The question was which of 15 crystals that contain indium reaches a volume per atom of 23.03 Å³ within 0.60 Å³, and we answered it by calculating one candidate at a time with LAK in VASP 6.6.1.

For each candidate the mean atomic mass was known beforehand, as the table shows.

```
candidate	structure	mean atomic mass (u)
InCuO2	R-3m	52.6
Ta2InC	P6_3/mmc	122.2
Al3Ga2InP6	P31m	43.4
YInN2	P4/mmm	57.9
Sc4InN5	I4/m	36.5
In2AsN	P3m1	79.6
AlIn2As3	I-4m2	80.2
AlInAsP	P3m1	61.9
La2ScInO6	Fm-3m	53.4
Y2GaInO6	R3	45.8
ScIn3N4	P3m1	55.7
ScInN2	P3m1	46.9
In2BAsP2	P3m1	62.9
Al2GaInP4	Pm	45.3
In5AsP4	R3m	77.3
```

The choice is guided by earlier results for crystals that contain indium, in which a higher mean atomic mass mostly came with a larger volume per atom.

We started with ScInN2, which gives 15.47 Å³. Too low, so a higher mean atomic mass was needed next. In5AsP4, with a mean atomic mass of 77.3 u, yields 27.34 Å³. A linear estimate from the last two results points to a mean atomic mass of about 66.3 u. Among those left, In2BAsP2 (62.9 u) is closest, with a result of 22.77 Å³. The target, 23.03 Å³, is thus matched within the tolerance, and the search ends with this crystal after three runs.